A volume per atom of 25.747 Å³, within 0.030 Å³, is targeted for Sc2GeTe2Se2 (I-4m2) by varying the strain along [100] under uniaxial stress. All runs were made in UPET 0.3.1 with PET-OMAD-S. Only a fixed set of settings can be used for the runs, namely 0, +1, +2 and +3 %.

A first calculation was made at 0 %, giving 25.551 Å³. The value so far is too low. Since stretching a crystal usually gives it more volume, the next run uses +1 %, which gives 25.754 Å³. The target of 25.747 Å³ is thus met within tolerance, and the search stops here.